Screening crystals of space group P-43m for a chosen transverse speed of sound

Aim: find which of 10 crystals of space group P-43m reaches a transverse speed of sound of 3.91 km/s, give or take 0.20 km/s. Method PBE, program VASP, one crystal at a time. From earlier calculations I already have the mean nearest-neighbour distance of each candidate:

<table>
<tr><th>candidate</th><th>mean nearest-neighbour distance (Å)</th></tr>
<tr><td>B4PN3</td><td>1.67</td></tr>
<tr><td>Ti4Co4Sb3As</td><td>2.50</td></tr>
<tr><td>Mg4HfN4</td><td>2.12</td></tr>
<tr><td>GePb4C3</td><td>2.42</td></tr>
<tr><td>Sn5C3</td><td>2.35</td></tr>
<tr><td>GaAl3N4</td><td>1.91</td></tr>
<tr><td>Al3BN4</td><td>1.75</td></tr>
<tr><td>GaIn3Bi4</td><td>2.88</td></tr>
<tr><td>Ti4NiPt3Si4</td><td>2.47</td></tr>
<tr><td>Na3LiBr4</td><td>2.69</td></tr>
</table>

Among crystals of space group P-43m, a larger mean nearest-neighbour distance has mostly gone with a lower transverse speed of sound in earlier results, so I let the mean nearest-neighbour distance guide my choice.

1. The first crystal I calculate is GaIn3Bi4, with a transverse speed of sound of 1.46 km/s.
2. That is below the target. I move to a smaller mean nearest-neighbour distance and take Ti4Co4Sb3As (2.50 Å), which gives 3.27 km/s.
3. The linear estimate from the last two results is a mean nearest-neighbour distance of roughly 2.37 Å. The closest remaining candidate is Sn5C3, at 2.35 Å. Result: 2.37 km/s.
4. Against the rule of thumb, Sn5C3 takes me further from the target. The mean nearest-neighbour distance alone does not decide it, and I go on. Since the value is too low, I pick Mg4HfN4, whose mean nearest-neighbour distance is smaller at 2.12 Å. Result: 4.02 km/s.

This is the crystal I was looking for, and the search ends after four runs.